At what pressure does the lattice parameter b of Sr2Zr2P3Cl3 (Amm2) reach 6.1396 Å, within 0.0010 Å? Calculations with PET-OMAD-S in UPET 0.3.1 answer this. Calculations can be done for 0, 0.5, 1 and 2 GPa and for no other setting.

The first setting tried is 0 GPa. It yields 6.1441 Å. Current value: too high. Because pressure usually shortens the lattice parameters, we move to 0.5 GPa. Result: 6.1399 Å. This is within the tolerance. The search ends.